We search 9 crystals of space group Fm-3m for a volume per atom of 11.4 Å³, within 0.3 Å³. Each candidate needs its own calculation. These use LDA in Quantum ESPRESSO 7.5. The table below lists the candidates with their known mean atomic mass.

\begin{tabular}{lr}
\hline
candidate & mean atomic mass (u) \\
\hline
Pd3Sn & 109.49 \\
Ca2FeCoO6 & 29.09 \\
Nb3Mo & 93.67 \\
La2TiFeS6 & 57.39 \\
Sr2FeCoO6 & 38.60 \\
Ba2LaSbS6 & 72.77 \\
K2NbSbO6 & 38.89 \\
Ba2FeCoO6 & 48.54 \\
Cr3Te & 70.90 \\
\hline
\end{tabular}

We know something about crystals of space group Fm-3m from earlier results. Their mean atomic mass and volume per atom mostly rise together. So a candidate with a higher mean atomic mass likely has a larger volume per atom. La2TiFeS6 is calculated first. Its volume per atom is 18.3 Å³. We are above the target. Next is Ca2FeCoO6, with a lower mean atomic mass of 29.09 u. Its result is 9.8 Å³. The last two results give a linear estimate. The target should lie at a mean atomic mass of about 34.42 u. Among those left, Sr2FeCoO6 is closest at 38.60 u. It yields 10.4 Å³. By a straight line through the last two results, we need a mean atomic mass of about 54.45 u. Ba2FeCoO6 has 48.54 u, the nearest value left. Its result is 11.4 Å³. This crystal meets the tolerance. The search ends after four runs.